We want to know the thickness of a film with (001) faces at which MgO (rock salt) has a minimum direct gap of 3.422 eV, to within 0.010 eV. The runs below were done with PBEsol in GPAW. Results can be looked up for the settings 4.2, 6.3, 8.4 and 10.5 Å, but not for any intermediate setting.

The first run, at 6.3 Å, gives 3.541 eV. That is too high, and one run alone does not show which way to go, so a second run is made at 4.2 Å. It gives 3.417 eV. This meets the target within the tolerance. In total the search took two runs.